Using PET-OMAD-S in UPET 0.3.1, we search for the pressure at which AlCuO2 (R-3m) has a Poisson's ratio of 0.331, to within 0.001. Calculations are available only at 0, 2, 4, 6 and 8 GPa.

Starting at 8 GPa, we obtain 0.336. At the extreme setting the first result was too high, which leaves settings on one side only. The next run, at 6 GPa, gave 0.331. The result meets the target of 0.331 within the tolerance, ending the search after two runs.